## Finding the biaxial strain in the (001) plane at which ZrN (rock salt) reaches a chosen volume per atom

The aim is a volume per atom of 12.268 Å³ for ZrN (rock salt), within 0.040 Å³, by changing the biaxial strain in the (001) plane. Each setting was calculated with PET-OMAD-S, using UPET. Keep in mind that we can only run the calculations at 0, +1.2, +2.4 and +3.6 %, so the answer has to be one of those settings.

At 0 %, the starting point, the result is 11.779 Å³. The current result is too low, and stretching a crystal usually gives it more volume. Putting those two together, the next setting to try was +1.2 %. It gave 12.015 Å³. Drawing a straight line through the last two results puts the target at roughly +2.5 %. The closest setting I could use is +2.4 %, and it gives 12.249 Å³. That is close enough to 12.268 Å³, so no further runs were needed.